## Looking through crystals with the antifluorite structure for a wanted density

Aim: among 13 crystals with the antifluorite structure, find one with a density of 6.23 g/cm³ (tolerance 0.40 g/cm³). Each candidate is calculated in turn with PBE, using VASP 6.6.1.

Before starting, the mean atomic mass of each crystal is available, as follows.

| candidate | mean atomic mass (u) |
|---|---|
| Na2Pd | 50.8 |
| Li2S | 15.3 |
| Co2F | 45.6 |
| Sr2Os | 121.8 |
| Re2Te | 166.7 |
| Li2Se | 31.0 |
| Li2O | 10.0 |
| Ni2O | 44.5 |
| Pd2Pt | 136.0 |
| Al2O | 23.3 |
| Ti2Al | 40.9 |
| Sr2C | 62.4 |
| Y2Zr | 89.7 |

In earlier results for crystals with the antifluorite structure, a higher density was mostly found together with a higher mean atomic mass. This steers the choice. The first crystal calculated is Sr2C, giving 4.03 g/cm³. Result below target. Next candidate Sr2Os, whose mean atomic mass of 121.8 u is higher. It gives 6.35 g/cm³. Match found: this is the crystal that was looked for. Search closed.